The search runs over 16 crystals that contain sulfur. The target electronic permittivity is 4.166, within 0.100. One candidate at a time gets a PBEsol calculation in VASP. Here is the minimum direct gap of each candidate. We know these from earlier calculations.

\begin{tabular}{lrr}
\hline
candidate & structure & minimum direct gap (eV) \\
\hline
NaS & P-62m & 1.72 \\
BaNa2SiS4 & I-42m & 2.85 \\
SrS & rock salt & 2.76 \\
Mg2SeS & P6\_3mc & 2.65 \\
Na4Mg2SeS3 & Fmm2 & 2.56 \\
VCu3S4 & P-43m & 1.41 \\
ScGaAg2S4 & I-42m & 1.33 \\
MgS & P6\_3mc & 3.33 \\
LiCSN & R3m & 4.81 \\
BaNa4S2I2 & P4/mmm & 1.86 \\
Be4CdSe4S & Imm2 & 2.25 \\
CaS & rock salt & 3.00 \\
Rb2Pt3S4 & Fmmm & 1.45 \\
Na2PtS2 & Immm & 1.47 \\
Mg3SeS2 & P-6m2 & 2.10 \\
BaS & NiAs type & 2.27 \\
\hline
\end{tabular}

Earlier results give us a hint for crystals that contain sulfur. Those with a larger minimum direct gap mostly have a lower electronic permittivity. We let this guide the choice.

The search begins with BaS. Its electronic permittivity is 5.022. Above target. We go to BaNa2SiS4, with its larger minimum direct gap of 2.85 eV, and get 4.410. Fit a line through the two latest results. It suggests a minimum direct gap of roughly 3.08 eV. Among the rest, CaS is closest with 3.00 eV. That gives 5.211. That is a step back. CaS moved away from the target, against the trend. So the minimum direct gap alone does not decide it. Since the value is too high, the next choice is MgS, whose minimum direct gap is larger at 3.33 eV. The result is 4.118. This is close enough to 4.166. So this crystal is the one we wanted.